Search for a target elastic constant C44 among crystals that contain caesium

The search seeks, among 10 crystals that contain caesium, one with an elastic constant C44 of 23.2 GPa to within 0.6 GPa, calculating each candidate in turn with PET-OMat-S in UPET 0.3.1.

Earlier calculations give the following volumes per atom for the candidates.

| candidate | structure | volume per atom (Å³) |
|---|---|---|
| CsLu2AsC | P4mm | 32.75 |
| CsPbCl3 | cubic perovskite | 37.71 |
| Cs2BaZrS4 | P-3m1 | 31.58 |
| Cs5Cd2As3 | I4/mmm | 38.10 |
| Cs2TlNiF6 | Fm-3m | 18.30 |
| Cs2NaCoF6 | Fm-3m | 16.88 |
| Cs2Ba3Sr3 | R3m | 67.19 |
| CsV2P2 | I4/mmm | 23.75 |
| Cs5Sr2Bi3 | I4/mmm | 53.07 |
| CsRbSnBr6 | F-43m | 38.57 |

Candidates are selected according to a trend among crystals that contain caesium: earlier results show that a larger volume per atom mostly goes with a lower elastic constant C44. Calculation begins with Cs5Cd2As3, whose elastic constant C44 is 7.9 GPa. Since the value is too low, Cs2NaCoF6 follows, with its smaller volume per atom of 16.88 Å³. The result is 23.2 GPa. It is thus the crystal sought, found after two runs.